I want to find the share of Sb replaced by Bi at which the longitudinal speed of sound of VFeSb (half-Heusler) reaches 4.998 km/s, within 0.070 km/s, using r2SCAN calculations in the unnamed code. Runs are possible at 0, 25, 50, 75 and 100 % and at no other setting.

Run 1 at 100 %: 4.402 km/s.

My starting point was already at the end of the range, and the result there was too low. That leaves only one direction to go, so the next run was 50 %, which gave 5.009 km/s.

Close enough to 4.998 km/s. Search done.

For exactly 4.998 km/s, interpolation between runs gives a setting of about 50.9 %.